We look for the pressure that gives RbKBrF (Pmmm) a volume per atom of 24.5 Å³, within 0.1 Å³. Each run is a PBEsol calculation in GPAW 26.7.0. Runs were possible at a fixed set of settings only. These were 0, 1, 2 and 3 GPa.

A first calculation at 0 GPa gives 26.5 Å³.

The search tries 1 GPa next and gets 25.4 Å³. The reason for this choice is simple. The value was too high, and pressure lowers the volume per atom.

Fitting a straight line to the last two runs gives about 1.8 GPa. So the next run is at 2 GPa. It gives 24.5 Å³.

That is within the tolerance, and the search ends.